# A crystal with a chosen electron affinity, picked from films with (11-20) faces that contain tin

Search over 15 films with (11-20) faces that contain tin for an electron affinity of 3.107 eV, within 0.060 eV. Method: LDA. Program: CP2K 2026.2. One candidate per run. The crystal structures come from an earlier relaxation with PBEsol.

From earlier calculations, the candidates have the following values of band gap.

| candidate | crystal structure | film | band gap (eV) |
|---|---|---|---|
| Hg5Ge3Sn2S5(11-20) | – | 9 Å, Sn at the surface | 0.5 |
| Si2Ge3Sn(11-20) | P3m1 | 8.1 Å, H-capped | 1.2 |
| NaSnN(11-20) | P6_3mc | 8.3 Å | 0.6 |
| Si2GeSn(11-20) | P3m1 | 8.1 Å, H-capped | 1.4 |
| Sc2Ni2SnTe(11-20) | R3m | 4.3 Å | 0.2 |
| SiGe2Sn(11-20) | P3m1 | 6.2 Å, H-capped | 1.8 |
| HgSnN2(11-20) | P3m1 | 7.1 Å | 0.2 |
| GeSn2Te2Se(11-20) | P3m1 | 6.4 Å | 0.3 |
| Si3GeSnC3(11-20) | R3m | 6.7 Å | 0.2 |
| Si3Ge2Sn(11-20) | P3m1 | 6.0 Å, H-capped | 1.5 |
| GeSn3C2(11-20) | P3m1 | 3.7 Å | 0.6 |
| SiGe3Sn2(11-20) | P3m1 | 8.4 Å, H-capped | 1.0 |
| SnC(11-20) | P3m1 | 3.5 Å | 0.2 |
| Sn2TeSe(11-20) | R-3m | 4.3 Å | 1.0 |
| SnPb2Se3(11-20) | P-3m1 | 8.5 Å | 0.7 |

For films with (11-20) faces that contain tin, earlier results indicate that the electron affinity is mostly smaller where the band gap is larger. The search uses this to decide which candidate to try.

1. HgSnN2(11-20) is calculated first. It gives 5.563 eV.
2. The result is above the target. SiGe2Sn(11-20) has a larger band gap (1.8 eV) and is tried next. It gives 3.073 eV.

This is the one that was looked for, with the target of 3.107 eV met.